I want to find the share of Se replaced by Te at which HgPbSe2 (P-4m2) has a lattice parameter c of 6.7388 Å, within 0.0200 Å. For this, I run PBEsol calculations in CP2K. My calculations are restricted to the settings 0, 25, 50, 75 and 100 %, so I cannot evaluate any value in between.

I begin with a run at 0 % and obtain 6.6025 Å. I began at the extreme setting of the range. That result fell short of the target, which leaves only the settings on one side. With 25 % I get 6.7447 Å. That meets the target of 6.7388 Å within the tolerance, and the search ends after two runs. Interpolated between the runs, the value of exactly 6.7388 Å lies at about 24.0 %.